# Mean nearest-neighbour distance of KIn9Ni2 (P6/mmm) as a function of biaxial strain in the (11-20) plane

Calculations with PET-OMat-S in UPET were run to find the biaxial strain in the (11-20) plane that brings the mean nearest-neighbour distance of KIn9Ni2 (P6/mmm) to 2.8552 Å, within 0.0020 Å. Runs are restricted to -2, -1, 0, +1 and +2 %, and no intermediate settings can be computed.

Starting at 0 %, the calculation yields 2.8491 Å. So far the value is too low. Since stretching a crystal usually moves its atoms apart, the next setting lies on the side that corrects this, and +1 % gives 2.8566 Å. With this, the search is complete after two runs. For exactly 2.8552 Å, interpolation between the runs suggests a setting of about +0.81 %.